We want to find the strain along [110] under uniaxial stress that brings the uniaxial stress of BaCu2S2 (I4/mmm) to 0.88 GPa, give or take 0.10 GPa, using r2SCAN in VASP 6.6.1. Runs can be done at -1.5, -0.75, +0.75 and +1.5 %, but not at any setting in between or beyond.

At -1.5 %, the first result is -1.02 GPa. The value we have is too low, and we know that more stretching needs more tensile stress. That points us to -0.75 %. This run gives -0.50 GPa. From a straight line through the two latest results, the target should be reached at about +1.24 %. Running at +1.5 %, the nearest option, gives 0.93 GPa. This result is close enough, so no further runs are needed.